To find which of 12 crystals that contain hafnium reaches a formation energy of -3.2261 eV/atom within 0.1000 eV/atom, the formation energy is calculated for one candidate after another with LDA in SIESTA. Previously calculated volume per atom for each candidate:

\begin{tabular}{lrr}
\hline
candidate & structure & volume per atom (Å³) \\
\hline
HfW2N & Cmmm & 14.045 \\
HfTi2N3 & C2/c & 9.901 \\
Zr3HfCN3 & Pm-3m & 11.761 \\
HfTaC2 & C2/m & 11.309 \\
Hf2SiGeO8 & P-1 & 10.192 \\
HfSnPbC & P3m1 & 21.717 \\
HfSi2GeO8 & P3m1 & 20.637 \\
Hf3Ta3Ge2C4 & P3m1 & 16.523 \\
Hf3NbAlSi3 & Pm & 16.311 \\
ZrHfS4 & C2/m & 20.861 \\
ZrHf2TiWN5 & Imm2 & 10.587 \\
ZrHfO4 & I4\_1/amd & 10.466 \\
\hline
\end{tabular}

Trend from earlier results, limited to crystals that contain hafnium: larger volume per atom, mostly higher formation energy. Candidates are picked accordingly. Starting with HfSnPbC gives a formation energy of 0.3514 eV/atom. This is too high, so the next candidate has a smaller volume per atom: Hf2SiGeO8, with 10.192 Å³. It gives -3.1611 eV/atom. It matches the target of -3.2261 eV/atom. Search complete after two runs.